On the pressure required for a given lattice parameter c of Ga2TeS (Fmmm)

The question considered here is which pressure gives Ga2TeS (Fmmm) a lattice parameter c of 10.8366 Å, to within 0.0300 Å. It is answered with r2SCAN calculations carried out in VASP. The set of settings at which calculations were possible is limited to 0, 1.5, 3 and 4.5 GPa.

The starting point is 0 GPa, for which the calculation returns 11.4276 Å. At this stage the result is too high. It is known that pressure usually shortens the lattice parameters, and the search therefore moves to 3 GPa. This setting gives 10.9897 Å. A straight line through the preceding two runs meets the target at approximately 4.0 GPa. Since 4.5 GPa is the nearest setting available, the calculation is made there, giving 10.8295 Å. Since this agrees with the target of 10.8366 Å to within the tolerance, the search concludes after three runs.